## HfMoTeS3 (P3m1): setting the density by changing the biaxial strain in the (0001) plane

This search looks for the biaxial strain in the (0001) plane at which the density of HfMoTeS3 (P3m1) comes to 6.35 g/cm³, within 0.01 g/cm³. Each run uses rev-vdW-DF2 in VASP. Only the values -1, 0, +1 and +2 % can be sampled in the calculations.

The first run, at 0 %, gives 6.45 g/cm³. The last value was too high. It is known that stretching a crystal usually lowers its density. This points to +2 % as the next setting. The run gave 6.26 g/cm³. From a straight line through the last two points, the target lies at about +1.1 %. The run at +1 % gives 6.35 g/cm³. This result lies close enough to the target of 6.35 g/cm³. The search stops after three runs.

For reference, every run is listed below in the order it was made.

| strain (%) | density (g/cm³) |
|---|---|
| 0 | 6.45 |
| 2 | 6.26 |
| 1 | 6.35 |